The task is to pick, from 14 crystals that contain tungsten, a crystal whose density is 7.62 g/cm³, give or take 0.40 g/cm³. Each candidate is calculated in turn with PBE, using VASP.

To guide the search, we can use the mean atomic mass, which is known for all candidates. Here it is:

\begin{tabular}{lr}
\hline
candidate & mean atomic mass (u) \\
\hline
WGe (P2\_13) & 128.2 \\
Al6W (Fm-3m) & 49.4 \\
CdW2 (CdI2 type) & 160.0 \\
Ta2W (I4/mmm) & 181.9 \\
Al6W (P4/mmm) & 49.4 \\
Ga3W (P4/mmm) & 98.3 \\
WSiGe4 (F-43m) & 83.7 \\
Nb3W (Cu3Au type) & 115.6 \\
MgW (WC type) & 104.1 \\
Ag3WS4 (Pm-3m) & 79.5 \\
Be3W2N (P4mm) & 68.1 \\
HfW (Cmcm) & 181.2 \\
W3Se (P6\_3/mmc) & 157.6 \\
Y2WC6 (Fm-3m) & 48.2 \\
\hline
\end{tabular}

Earlier results for crystals that contain tungsten show that those with a higher mean atomic mass mostly have a higher density as well. We can use this to guide our choice among the candidates.

First we take Al6W (Fm-3m), for which the density is 4.76 g/cm³. Too low. So the next pick has a higher mean atomic mass. Ag3WS4, with 79.5 u, gives 7.47 g/cm³. This lies close enough to 7.62 g/cm³, so the search ends with this crystal after two runs.